This entry records a search for the biaxial strain in the (0001) plane at which Sn5Se4S (R-3m) has a strain normal to the plane of −1.4 %, to within 0.1 %. All runs use PET-OMAD-S in UPET 0.3.1. Calculations could be carried out only at the following settings: -1, -0.5, +0.5 and +1 %.

The first run, at +0.5 %, gave −0.7 %. Given that a crystal that is stretched in a plane usually gets thinner across it, a value that is too high indicates on which side the next setting should lie. Accordingly, +1 % was chosen and gave −1.4 %. The target is thus met within the tolerance, and the search concludes.